The following question is considered: which of 9 crystals that contain magnesium has an elastic constant C33 of 134.97 GPa, within 10.00 GPa? The elastic constant C33 is obtained with LDA in Quantum ESPRESSO 7.5, one candidate after another.

The table below lists the volume per atom of the candidates, as obtained in earlier calculations.

```
candidate,structure,volume per atom (Å³)
MgPb2S3,P-3m1,22.25
MgBe2P2,P-3m1,13.67
MgBe2As2,P-3m1,15.26
MgCl2,R-3m,20.92
MgHgS2,R3m,23.21
MgZn2Se3,P3m1,22.71
Mg3ZnO4,R-3m,9.10
MgHgO2,R-3m,12.76
MgBe2N2,P-3m1,7.34
```

The choice is guided by a trend seen in earlier results for crystals that contain magnesium: among them, a larger volume per atom mostly goes with a lower elastic constant C33. A value of 193.26 GPa results for MgBe2P2, the first candidate. To lower the result, a crystal with a larger volume per atom is required, and MgBe2As2, with 15.26 Å³, is selected. It gives 167.70 GPa. Since the value exceeds the target, a candidate with a larger volume per atom is chosen, namely MgCl2 (20.92 Å³). The calculation yields 26.37 GPa. It is expected, on the evidence of the completed runs and of the search rule, that the wanted crystal has a volume per atom between 15.26 Å³ and 20.92 Å³. No untried candidate is found in this interval, so the search ends here. Of the crystals computed, MgBe2As2 came closest, with 167.70 GPa.